# Crystals of space group Cm screened by volume per atom

We look for a volume per atom of 27.8 Å³, within 0.8 Å³, among 10 crystals of space group Cm. The volume per atom is calculated with MACE-MPA-0+D3(BJ) in MACE 0.3.16, one candidate at a time.

The table below gives the known mean atomic mass of each candidate.

```
candidate,mean atomic mass (u)
Y2Sc3AlN6,35.31
GaInSe2,85.62
Sb4Te3S3,96.60
ScAlGaInO6,35.25
Cd6Te5Se,115.95
Sn6Se11S,89.61
LaLu5ScAlO12,63.88
In4Te2SeS,103.19
Al6SbAs2P3,43.87
Al2In3P5,55.33
```

We can lean on earlier results for crystals of space group Cm. In those, crystals with a higher mean atomic mass mostly had a larger volume per atom. The choice follows this trend.

We start with Al2In3P5. The result is 23.5 Å³.

Too low. The next candidate should have a higher mean atomic mass. We choose LaLu5ScAlO12, whose mean atomic mass is 63.88 u, and get 13.0 Å³.

LaLu5ScAlO12 moved us away from the target. The mean atomic mass alone does not decide the result. The search continues. We are below the target. So we look for a higher mean atomic mass. Cd6Te5Se, at 115.95 u, gives 34.0 Å³.

The linear estimate from the last two results is a mean atomic mass of about 100.58 u. In4Te2SeS, at 103.19 u, is the nearest one left. Its result is 31.8 Å³.

From the last two results, a straight line points to a mean atomic mass of roughly 79.99 u. We take GaInSe2, with 85.62 u, as the closest. It gives 27.3 Å³.

This is the crystal we were looking for.